## Finding the right biaxial strain in the (001) plane for a chosen volume per atom in SnPb4Te3S2 (C2/m)

The question here is which biaxial strain in the (001) plane brings the volume per atom of SnPb4Te3S2 (C2/m) to 29.074 Å³, within 0.040 Å³. We answer it with LDA calculations in SIESTA 5.4.2. Results can be obtained for -1, -0.5, 0, +0.5 and +1 % and nothing in between.

We start at 0 % and get 29.378 Å³. Physics gives a clear hint here, since stretching a crystal usually gives it more volume. As the value so far is too high, the next step is -1 %, which yields 28.987 Å³. The target lies between the results at -1 % and 0 %, so the next run is at -0.5 %, in between. It gives 29.184 Å³. Neither -1 % nor -0.5 % works. These neighbouring settings give results on either side of the target of 29.074 Å³, but both fall outside the tolerance. The best we can do is -1 %, which gives 28.987 Å³, while a straight line between the two results crosses the target at about -0.78 %.